**Screening films with (0001) faces for a wanted surface energy**

Which of these 9 films with (0001) faces has a surface energy of 0.464 J/m², give or take 0.080 J/m²? We go through them one by one, computing the surface energy with PBEsol in GPAW 26.7.0.

To start with, this is the mean nearest-neighbour distance of each candidate from earlier calculations:

```
candidate       crystal structure    film  mean nearest-neighbour distance (Å)
Mo3Sn(0001)              P6_3/mmc   4.7 Å                               2.6653
NaMo3Se3(0001)             P6_3/m  11.2 Å                               2.6353
ScSn3(0001)              P6_3/mmc   8.4 Å                               3.0593
LuAl3(0001)              P6_3/mmc   9.2 Å                               2.8270
Cd(0001)                      hcp  13.2 Å                               2.9938
Ge3N4(0001)                P6_3/m   4.6 Å                               1.8039
YAl3(0001)               P6_3/mmc   9.1 Å                               2.8360
Na3P(0001)               P6_3/mmc  17.5 Å                               2.8760
Co(0001)                 P6_3/mmc   4.0 Å                               2.3705
```

What guides the choice is a trend in earlier results for films with (0001) faces: where the mean nearest-neighbour distance is larger, the surface energy is mostly lower.

Beginning with Mo3Sn(0001), we get a surface energy of 1.730 J/m².

We're above the target, so we pick ScSn3(0001), whose mean nearest-neighbour distance of 3.0593 Å is larger. That gives 0.474 J/m².

That settles it: this crystal is the one we were looking for.